Aim: find the pressure at which AlCuF4 (Cmmm) has a density of 3.85 g/cm³, within 0.01 g/cm³. Method: PBE+D3(BJ), run in SIESTA. The choice is restricted to 0, 0.5, 1 and 2 GPa.

The search begins at 0 GPa, which gives 3.82 g/cm³. 0.5 GPa is tried next because the value so far is too low and pressure raises the density. The result is 3.85 g/cm³. That meets the target of 3.85 g/cm³ within the tolerance, so no further runs are needed.